## Matching a target ionisation energy within films with (001) faces that contain oxygen

Among 14 films with (001) faces that contain oxygen, we look for an ionisation energy of 7.783 eV, within 0.200 eV, and run LDA in SIESTA on one candidate at a time. The structures come from a prior relaxation with PBEsol.

The table below lists the band gap of every candidate from earlier calculations.

```
candidate     crystal structure    film  band gap (eV)
MgSiO3(001)                C2/m  11.0 Å          2.610
HfGeO4(001)              I4_1/a  10.4 Å          3.688
Ag2CO3(001)              P2_1/m  14.8 Å          0.794
YNbO4(001)                 P2/c   5.3 Å          4.079
SiGeO4(001)             P-42_1m   5.6 Å          2.777
SrNiO2(001)                Cmcm   7.4 Å          0.147
MgGeO3(001)                C2/m  12.5 Å          2.348
HfPbO3(001)                Pnma  11.6 Å          2.063
ZnWO4(001)                 P2/c   4.9 Å          3.813
HfSO(001)                 P2_13   5.6 Å          2.499
Ba2ZnO3(001)               C2/c  12.4 Å          2.481
MgZnO2(001)            I4_1/amd   6.4 Å          1.535
Al2O3(001)                 C2/m  16.4 Å          2.838
ZrTiO4(001)                P2/c   7.6 Å          2.371
```

Among films with (001) faces that contain oxygen, a larger band gap mostly goes with a higher ionisation energy, according to earlier results. The search uses this to pick the next candidate.

Our first calculation, on MgZnO2(001), returns 4.848 eV.

Too low. The next candidate, HfGeO4(001), has a larger band gap (3.688 eV) and yields 7.773 eV.

The search therefore ends with this crystal after two runs.